Among 11 crystals of two elements, we look for a minimum optical phonon frequency of 220.13 cm⁻¹, within 7.00 cm⁻¹. The minimum optical phonon frequency of each candidate is calculated in turn, with PBE in the unnamed plane-wave code. For each candidate, the volume per atom is known from previous calculations. We list these values first.

| candidate | volume per atom (Å³) |
|---|---|
| TaCo3 (Cu3Au type) | 12.0 |
| Nb3Au (Pm-3n) | 17.9 |
| TiW (Cmmm) | 16.2 |
| AlPt (P2_13) | 14.9 |
| ZrO2 (P4_2/mnm) | 13.1 |
| GaAs (wurtzite) | 23.7 |
| Ga13Ge2 (R-3m) | 24.5 |
| ZnF2 (P4_2/mnm) | 12.2 |
| Al2Pd (antifluorite) | 17.5 |
| SiO2 (P4_2/mnm) | 8.0 |
| Ni2Pt (I4/mmm) | 12.6 |

The search is guided by a trend seen in earlier results for crystals of two elements, where a larger volume per atom mostly goes with a lower minimum optical phonon frequency. We start with Nb3Au. Its minimum optical phonon frequency is 77.15 cm⁻¹. Since we are below the target, we move to a smaller volume per atom. The candidate is SiO2 (8.0 Å³), and it gives 221.20 cm⁻¹. This crystal is the one we were looking for, since its result lies within the tolerance of the target.